Which of these 16 crystals that contain bromine has a band gap of 0.446 eV, within 0.080 eV? We'll check them one by one, using LDA in SIESTA 5.4.2. Here is what earlier calculations give for the formation energy of each candidate.

```
candidate     structure  formation energy (eV/atom)
Zn2BiBr             R3m                       −0.03
Ca4SiBr4          P-43m                       −1.54
TiZnBr6             R-3                       −1.35
ScNbBr2N2          Pmm2                       −1.91
Li3BrO            Pm-3m                       −2.05
Ta3NbBr4N4         P3m1                       −0.93
Y2C2IBr              Cm                       −1.25
Na2Li2AsBr          R3m                       −0.94
Be2BiBr            P3m1                        0.29
Cs2Pb2Br3Cl3         Cm                       −1.72
Cu5AuBr6           P3m1                       −0.33
ZrBrN              Pmmn                       −2.19
Mg2SnPBr3        P4/mmm                       −1.08
Cu2BrCl          Pmc2_1                       −0.47
Ba2LiBrO6         Fm-3m                       −1.93
SnPbPBr            P2/m                       −0.51
```

In crystals that contain bromine, earlier results link the two the other way round. A higher formation energy mostly means a smaller band gap. We let that steer the choice.

First candidate: Be2BiBr. Result: 0.000 eV.

Too low. So next we want a lower formation energy. That's Zn2BiBr, at −0.03 eV/atom. It gives 0.000 eV.

That's below the target. We go for a lower formation energy: Cu5AuBr6, with −0.33 eV/atom. Result: 0.416 eV.

That matches 0.446 eV. This is the one. It took three runs.